**Searching among crystals of two elements for a chosen density**

Among 10 crystals of two elements, the aim is one with a density of 1.77 g/cm³, give or take 0.20 g/cm³. The density is calculated with PBE in VASP 6.6.1 for one candidate after another. The mean atomic mass of every candidate is already known and is listed below.

| candidate | structure | mean atomic mass (u) |
|---|---|---|
| Al2Cu | P2/m | 39.2 |
| Cd3Cl2 | R-3c | 81.6 |
| BeAs2 | cubic Laves | 53.0 |
| BeTe3 | Fm-3m | 98.0 |
| Y3W | Cu3Au type | 112.6 |
| ErCl | P4/mmm | 101.4 |
| Na3Cl2 | Cmmm | 28.0 |
| AgCl | I4mm | 71.7 |
| Nb3C2 | P-6m2 | 60.5 |
| SrAl3 | Cu3Au type | 42.1 |

For crystals of two elements, earlier calculations suggest that the density is mostly higher when the mean atomic mass is higher. The choice of candidates follows that trend. Starting with BeAs2, the calculation gives 4.67 g/cm³. Above the target, then. Next in line is Na3Cl2, chosen for its lower mean atomic mass of 28.0 u, and it gives 1.84 g/cm³. This is the crystal the search was looking for, found after two runs.